## Required biaxial strain in its plane for a target band gap in WMoS4 (single layer)

The band gap of WMoS4 (single layer) depends on the biaxial strain in its plane. Target: 1.95 eV, tolerance 0.02 eV. Each run is a GLLB-SC calculation in GPAW. Geometry relaxation was done with a different method, r2SCAN, before these calculations. Results can be obtained only for -1, -0.5, 0, +0.5 and +1 %.

Run 1 at −0.5 % gives 2.37 eV. The value is above target. To find the direction, we run at 0 %. Result: 2.28 eV. Right direction, too small a step. We go on to +1 %. Result: 1.96 eV. This falls within the tolerance, and the search is done.